### Finding the strain along [001] under uniaxial stress that gives Ba2HfTaO6 (P4/mmm) a chosen volume per atom

The target is a volume per atom of 14.40 Å³ for Ba2HfTaO6 (P4/mmm), with a tolerance of 0.02 Å³. Runs with PBE in GPAW 26.7.0 are made at different values of the strain along [001] under uniaxial stress until it is met. No settings other than -3.6, -2.4, -1.2 and 0 % can be run.

The initial run is made at 0 % and gives 14.51 Å³. The value so far is too high. It is known that stretching a crystal usually gives it more volume. The next run therefore uses -2.4 %, which gives 14.30 Å³. Drawing a straight line through the two latest points places the target near -1.3 %. The run is made at -1.2 %, the nearest available setting, and gives 14.40 Å³. This result is within the tolerance. No further run is needed.